Screening crystals of space group Pmn2_1 by density

Question: which of 12 crystals of space group Pmn2_1 has a density of 10.955 g/cm³, within 0.300 g/cm³? We calculate the density one candidate at a time, using PET-OMAD-S in UPET. We list the mean atomic mass of each candidate, which is already known.

\begin{tabular}{lr}
\hline
candidate & mean atomic mass (u) \\
\hline
Al2PN & 24.7 \\
GaAgHg2S4 & 88.4 \\
Sc2Ru2SiGe & 65.5 \\
PdPtSiGe & 100.6 \\
InNi2Bi & 110.3 \\
Ga2AsN & 57.1 \\
ZrHfSi2 & 81.5 \\
Li3VO4 & 17.0 \\
Si6GeSn4C & 60.7 \\
FeSeS & 55.6 \\
InPd2Bi & 134.2 \\
Zn2SeS & 60.4 \\
\hline
\end{tabular}

We pick candidates using earlier results for crystals of space group Pmn2_1. In that group, mean atomic masses and densities mostly rise together.

First up is Ga2AsN, with a density of 5.860 g/cm³. The result is below the target. The next candidate should have a higher mean atomic mass. We take InNi2Bi, whose mean atomic mass is 110.3 u, and get 10.795 g/cm³. This is the crystal the search was after. It took two runs to find it.